The aim of this search is to find the strain along [001] under uniaxial stress at which the volume per atom of TaCuS3 (Pnma) reaches 19.18 Å³, within 0.01 Å³. The question is answered with PET-MAD-S 1.6+D3(BJ) calculations in UPET 0.3.1. It should be kept in mind that the runs are restricted to the settings -2.25, -1.5, -0.75 and 0 %.

Starting at -1.5 %, the calculation returns 19.25 Å³.

So far the value is too high. Since stretching a crystal usually gives it more volume, the next setting should lie on the side that corrects this, and -2.25 % was chosen. It gave 19.18 Å³. This is within the tolerance, and the search ends here after two runs.